Adjusting the biaxial strain in its plane to bring Bi2Te2Se (single layer) to a target electron affinity

Aim: find the biaxial strain in its plane at which Bi2Te2Se (single layer) has an electron affinity of 4.920 eV (tolerance 0.030 eV). Method: PBEsol, run in VASP. Calculations are limited to the settings -2, -1, 0, +1 and +2 %.

First run at -2 %: 4.259 eV. A value below the target at the end of the range leaves only one direction open. The run with -1 % comes next and gives 4.429 eV. From a linear estimate the target lies at about +1.9 %. The run at +2 %, as near as is available, gives 4.901 eV. Inside the tolerance, so search finished. Total: three runs.

For reference, the full list of runs, in the sequence they were done:

```
strain (%)	electron affinity (eV)
-2	4.259
-1	4.429
2	4.901
```